## Shear strain between [001] and [110] and the minimum direct gap of ZnTe (zinc blende)

Target: a minimum direct gap of 0.958 eV ± 0.007 eV for ZnTe (zinc blende). Setting varied: shear strain between [001] and [110]. Method: LDA in GPAW. Lattice parameters and atomic positions were fixed at the values from an r2SCAN relaxation. Runs are available only at 0, +1.5, +3 and +4.5 %.

At +3 %, the starting point, the result is 0.911 eV. Below target. A second point at +1.5 % is needed to see the direction and gives 0.960 eV. The search is complete after two runs, since this value is within the tolerance.